This report tracks a search: we vary the biaxial strain in the (001) plane for TeSe11 (C2) until its minimum direct gap reaches 0.368 eV within 0.020 eV, calculating with PBE+D3(BJ) in GPAW. At present the workflow accepts just the settings -1.2, 0, +1.2 and +2.4 %.

We start at -1.2 % and get 0.247 eV.

Because the first run starts at the end of the available range and falls short of the target, the search continues only on the remaining side. Setting 0 % follows and yields 0.363 eV. The result matches 0.368 eV within the tolerance, and the search stops after two runs.